## Tuning the minimum direct gap of ScAlO3 (R3c) by strain along [1-100] under uniaxial stress

Question: at which strain along [1-100] under uniaxial stress does the minimum direct gap of ScAlO3 (R3c) reach 5.413 eV, within 0.005 eV? Calculations with r2SCAN in VASP are used to answer it. Runs are available only at -1, 0, +1 and +2 %.

First, at 0 %: 5.399 eV.

A second point is needed to find the direction, as the value is too low. At +1 % it is 5.364 eV.

Reversing direction to -1 % yields 5.412 eV.

The result meets the target (5.413 eV) within tolerance. Search complete.